For AuPdSn8 (C222), the mean nearest-neighbour distance should reach 2.843 Å, within 0.001 Å. The task is to find the biaxial strain in the (001) plane at which this happens. Each run is a PET-OMat-S calculation in UPET. Results can be computed for -0.75, 0, +0.75 and +1.5 %, but not for any other setting.

I started at +1.5 %. This gives 2.857 Å. So far the result is too high. Since stretching a crystal usually moves its atoms apart, the next setting should be 0 %. The run with 0 % gives 2.848 Å. A straight line through the last two runs reaches the target at about -0.83 %. The nearest available setting is -0.75 %. It gives 2.843 Å. This value is close enough to 2.843 Å. No further runs are needed.

All runs are collected in the following table. They appear in the order in which they were done.

| strain (%) | mean nearest-neighbour distance (Å) |
|---|---|
| 1.5 | 2.857 |
| 0 | 2.848 |
| -0.75 | 2.843 |